We want the strain along [100] under uniaxial stress at which FeSO4 (Cmcm) has a uniaxial stress of -2.18 GPa, to within 0.20 GPa. To find it we run MACE-MPA-0 in MACE at several settings. Only -2.4, -1.2, +1.2 and +2.4 % are available as settings for a run.

Starting point: +1.2 %, which gives 1.10 GPa.

The current result is too high. It helps to recall that more stretching needs more tensile stress. Following that, we moved to -1.2 %, with a result of -1.05 GPa.

A linear estimate from the last two runs points to about -2.5 %. We run at the closest available setting, -2.4 %, and get -2.06 GPa.

That meets the target of -2.18 GPa within the tolerance, so no further runs are needed.